### Searching palladium vacancies in crystals that contain platinum for a chosen defect formation energy

Among 9 palladium vacancies in crystals that contain platinum, find one with a defect formation energy of 0.87 eV to within 0.05 eV. Each candidate needs its own r2SCAN calculation in the unnamed plane-wave code.

Each candidate's outward shift of the neighbours is already known from earlier work. Here they are.

| candidate | crystal structure | defect | mean outward shift of neighbours (Å) |
|---|---|---|---|
| PdPt2 | I4/mmm | Pd vacancy, cell of 26 atoms | -0.1 |
| PdPtSiGe | Pmc2_1 | Pd vacancy, cell of 31 atoms | -0.1 |
| PdPt | P4/mmm | Pd vacancy, cell of 31 atoms | -0.1 |
| Pd2PtIrSi4 | Pm | Pd vacancy (next to 2 Pd, 2 Pt and 6 Si), cell of 31 atoms | -0.1 |
| FeNi4Pd2Pt | P4mm | Pd vacancy, cell of 31 atoms | -0.1 |
| NiPd2PtSi4 | Pm | Pd vacancy (next to 2 Pd, 2 Pt and 6 Si), cell of 31 atoms | -0.1 |
| PdPt3Si4 | Pm | Pd vacancy, cell of 31 atoms | -0.1 |
| Pd2Pt | P-3m1 | Pd vacancy (next to 6 Pd and 6 Pt), cell of 23 atoms | 0.0 |
| Pd5PtSi3 | Amm2 | Pd vacancy (site 1 of 3), cell of 35 atoms | -0.1 |

For palladium vacancies in crystals that contain platinum, earlier results link outward shift of the neighbours and defect formation energy. Where the outward shift of the neighbours is larger, the defect formation energy is mostly lower. That steers the search.

We begin with the Pd vacancy in FeNi4Pd2Pt. It gives 1.34 eV. The result is above the target. We move to the Pd vacancy in Pd2Pt, with a larger outward shift of the neighbours of 0.0 Å. Its result is 0.85 eV. So this crystal is the one sought. We stop here.